Task: find the biaxial strain in the (0001) plane at which HfTi4N5 (R-3m) has a strain normal to the plane of 1.26 %, give or take 0.20 %. Each run uses PBEsol in VASP. Runs are only possible at -2, -1, +1 and +2 %.

To begin, we take -2 %. This yields 1.59 %. The result so far is too high. Physics gives a guide here: a crystal that is stretched in a plane usually gets thinner across it. Following it, we choose +1 % and obtain -0.75 %.

Since the target falls between the values at -2 % and +1 %, we pick -1 % next. It yields 0.79 %. Settings -2 % and -1 % sit next to each other. Their results lie either side of 1.26 %. Neither falls within the tolerance. The best available is -2 %, at 1.59 %. Drawing a line between the two results gives about -1.6 %.